### A search of crystals that contain cerium for a given density of states near the Fermi level

This experiment searches 12 crystals that contain cerium for a density of states near the Fermi level of 1.588 states/eV per atom, allowing 0.030 states/eV per atom either way. Each candidate is calculated separately with PBE, using VASP 6.6.1.

As a guide, the mean atomic mass of each candidate, already known, is listed in the following table.

| candidate | structure | mean atomic mass (u) |
|---|---|---|
| Ce4CdCu2Au | Pmmm | 125 |
| Ce2SO2 | P-3m1 | 69 |
| Ce2Br3Cl3 | Pm | 78 |
| Ce2AlFeO6 | P4/mmm | 46 |
| Ce2AlCo2As | P4mm | 83 |
| Ce2Al2SiGe | Imm2 | 72 |
| Ce4Cu2AgAu | Pmmm | 124 |
| CeMgBiSb | P4/nmm | 124 |
| Ce3GaBr3 | Pm-3m | 104 |
| Ce2InNi2 | P4/mbm | 102 |
| Ce2CoO4 | I4/mmm | 58 |
| Ce2BiO2 | I4/mmm | 104 |

The choice of candidates is guided by a trend seen in earlier results for crystals that contain cerium: where the mean atomic mass is higher, the density of states near the Fermi level is mostly higher as well.

The first run is for Ce2InNi2 and gives 1.640 states/eV per atom. Since the value is too high, the next crystal should have a lower mean atomic mass. The choice is Ce2AlCo2As, at 83 u, and it yields 1.584 states/eV per atom. The result matches the target of 1.588 states/eV per atom within the tolerance, and this crystal is the one sought. The search ends after two runs.